The density of states near the Fermi level across crystals that contain carbon: finding a match

Here the question is which crystal among 8 crystals that contain carbon reaches a density of states near the Fermi level of 0.209 states/eV per atom, within 0.010 states/eV per atom. We calculate the density of states near the Fermi level candidate by candidate with SCAN in GPAW. Before these calculations, all structures were relaxed with a different method, rev-vdW-DF2.

The following table shows the known mean atomic mass of all candidates.

| candidate | mean atomic mass (u) |
|---|---|
| Si3Ge2SnC2 (P3m1) | 46.5 |
| GePb4C3 (Pmm2) | 117.2 |
| SiPb3C2 (P3m1) | 112.3 |
| Mo3Ge2Sn2C3 (P3m1) | 70.7 |
| Si3Ge2PbC2 (P3m1) | 57.6 |
| Si4GeC3 (Pmm2) | 27.6 |
| Si3Ge2Sn2C3 (P3m1) | 50.3 |
| SiGe3C2 (P3m1) | 45.0 |

Since earlier results for crystals that contain carbon show that those with a higher mean atomic mass mostly have a higher density of states near the Fermi level, we let the mean atomic mass guide our choice.

Our first choice is Si4GeC3. Its density of states near the Fermi level is 0.107 states/eV per atom. That falls short of the target, so we move to Si3Ge2PbC2, which has a higher mean atomic mass of 57.6 u. The calculation gives 0.162 states/eV per atom. Too low. A crystal with a higher mean atomic mass should bring us closer, so we try Mo3Ge2Sn2C3 with 70.7 u, which gives 0.471 states/eV per atom. The results collected so far, read together with the rule behind the search, place the mean atomic mass of the wanted crystal between 57.6 u and 70.7 u. Since no candidate that remains untried has a mean atomic mass in that interval, the search stops here. The nearest value came from Si3Ge2PbC2, which gave 0.162 states/eV per atom.